The task was to find the biaxial strain in the (001) plane at which the band gap of Ge4TeSeS2 (Pm) reached 0.79 eV, within 0.01 eV. This was determined with LDA calculations in GPAW. Before these calculations, all structures were relaxed with rev-vdW-DF2. No runs could be made outside the settings -1, 0, +1 and +2 %.

At 0 %, the initial run yielded 0.72 eV.

The result fell short of the target, and a single run did not show which way to go. A second run at +2 % gave 0.78 eV. The search ended at +2 %, where 0.78 eV met the target. It required two runs in all.